The search looked for a density of states near the Fermi level of 0.433 states/eV per atom, within 0.008 states/eV per atom, among 11 crystals of space group Cm. Each candidate was calculated in turn in VASP 6.6.1 at the LAK level. All crystals were taken in structures that had already been relaxed with PBE. Below, the already known mean atomic mass is listed for every candidate.

<table>
<tr><th>candidate</th><th>mean atomic mass (u)</th></tr>
<tr><td>TaSi3Ge2C2</td><td>54</td></tr>
<tr><td>Si3Ge2SnC2</td><td>47</td></tr>
<tr><td>SrHfSb6</td><td>125</td></tr>
<tr><td>Ag2As2Te3S3</td><td>84</td></tr>
<tr><td>Ag2Bi2Te3S3</td><td>111</td></tr>
<tr><td>Al2CuPt</td><td>78</td></tr>
<tr><td>Zr2Hf3C2N3</td><td>78</td></tr>
<tr><td>HfNb2MoN4</td><td>65</td></tr>
<tr><td>SnGeSiC</td><td>58</td></tr>
<tr><td>Si3Ge2PbC2</td><td>58</td></tr>
<tr><td>Cs2Cu2I3Cl3</td><td>88</td></tr>
</table>

The choice of candidates followed earlier results for crystals of space group Cm, in which a higher mean atomic mass mostly came with a higher density of states near the Fermi level.

The calculation for Al2CuPt, the starting candidate, gave 0.239 states/eV per atom.

The value lay below the target, so SrHfSb6, with a higher mean atomic mass (125 u), followed. It gave 0.436 states/eV per atom.

This crystal matched the target of 0.433 states/eV per atom, and the search was ended after two runs.